Using RPA@HF in VASP, we calculate the cohesive energy of 10 crystals that contain silver one after the other until one of them comes within 0.1 eV/atom of 3.4 eV/atom. We took the structures as relaxed with HSE06 and did not relax them again.

We start from the known mean atomic mass of each candidate, listed here.

```
candidate        mean atomic mass (u)
AlAgO2 (R-3m)                   41.71
AgTeCN (R3m)                    65.37
LiAgB2Se4 (I-4)                 56.54
AgGaS2 (P3m1)                   60.43
AgBS2 (I-42d)                   45.70
GaAgO2 (R-3m)                   52.40
LiAgB2O4 (I-4)                  25.05
LiAgB2S4 (I-4)                  33.08
AlAgS2 (P3m1)                   49.74
AgCSN (R3m)                     41.49
```

In crystals that contain silver, as earlier results show, the cohesive energy mostly decreases as the mean atomic mass becomes higher. This served as our guide in the search.

The first candidate is AlAgS2, and its cohesive energy comes out as 3.6 eV/atom. Since the value is too high, the next choice is GaAgO2, with a higher mean atomic mass of 52.40 u. Its result is 3.8 eV/atom. GaAgO2 did not behave as the rule of thumb predicts, so the mean atomic mass is not all that counts. The search continues from here. Since the value is too high, the next choice is AgGaS2, with a higher mean atomic mass of 60.43 u. Its result is 3.1 eV/atom. A linear estimate from the last two results gives a mean atomic mass of about 56.99 u. The closest remaining candidate is LiAgB2Se4, at 56.54 u. It gives 3.4 eV/atom. This is within the tolerance of the target value, so this crystal is the one we wanted and no further candidates need to be checked.